At which biaxial strain in its plane does the mean nearest-neighbour distance of ReMoS4 (single layer) reach 2.4041 Å, within 0.0010 Å? Calculations with PET-MAD-S 1.6 in UPET 0.3.1 answer this. Runs can be performed at 0, +1.5, +3 and +4.5 % and at no other setting.

A first run at 0 % yields 2.3865 Å. So far the value is too low, and stretching a crystal usually moves its atoms apart. This points to +3 %, which gives 2.4034 Å. The target 2.4041 Å is met within the tolerance, which ends the search after two runs.